This section searches for the biaxial strain in the (0001) plane at which CaGaGeH (P3m1) has a band gap of 0.584 eV, within 0.008 eV. The runs use r2SCAN in GPAW. Results are available for -1, 0, +1 and +2 %, and nowhere in between.

At -1 %, the starting run gives 0.744 eV.

A first run at the edge of the range gave a value that was too high. Because settings remain on one side only, +1 % is tried next. It gives 0.669 eV.

Moving the same way, only further, the next run is at +2 % and gives 0.586 eV.

This is within the tolerance, so the search ends here.

In the order in which they were made, the runs described above are as follows.

| strain (%) | band gap (eV) |
|---|---|
| -1 | 0.744 |
| 1 | 0.669 |
| 2 | 0.586 |